Calculations with PBEsol in Quantum ESPRESSO are used to find the biaxial strain in the (11-20) plane at which the density of ZnSiN2 (R-3m) equals 5.736 g/cm³ within 0.020 g/cm³. The available settings are -2, -1, 0, +1 and +2 %. No other setting can be run.

At -1 %, the first calculation gives 6.004 g/cm³.
It is known that stretching a crystal usually lowers its density. Because the current value is too high, the next run used +1 % and obtained 5.820 g/cm³.
Drawing a straight line through the last two results puts the target near +1.9 %. The run at +2 %, the nearest setting, gives 5.728 g/cm³.
This is within the tolerance. The search is complete after three runs.